Which of 11 films with (001) faces has an ionisation energy of 5.8 eV, within 0.2 eV? We calculate the ionisation energy candidate by candidate with PBE in Quantum ESPRESSO. For each candidate, the band gap is known from earlier calculations. The table lists these values.

```
candidate      crystal structure                     film  band gap (eV)
PbF2(001)                   Pnma                   11.5 Å          4.374
Ba2Sr3O5(001)                  –  13 Å, Ba at the surface          1.248
MgHf2O5(001)                Cmcm                   15.7 Å          3.627
CO2(001)                P4_12_12                    9.9 Å          5.579
ZnWO4(001)                  P2/c                    7.5 Å          2.773
CaZnF4(001)               I4_1/a                   11.2 Å          4.960
Ge(001)                  diamond         17.3 Å, H-capped          0.351
Li2HIO(001)                 Pnma                   13.2 Å          3.751
BaAgO2(001)                 Cmcm                    4.4 Å          0.224
Hg(001)                      bcc                    5.7 Å          1.586
Y2HfO5(001)                 Cmcm                    5.4 Å          2.517
```

Earlier results for films with (001) faces show that those with a larger band gap mostly have a higher ionisation energy. This guides the choice of the next candidate.

We start with Y2HfO5(001). The calculation gives 4.0 eV.

The result lies below the target. We move to a larger band gap and choose PbF2(001) (4.374 eV), which yields 6.5 eV.

A straight line through the last two results puts the target at a band gap of about 3.854 eV. Among the remaining candidates Li2HIO(001) comes nearest (3.751 eV), and it gives 5.8 eV.

The result lies within the tolerance. We take this crystal as the answer and end the search.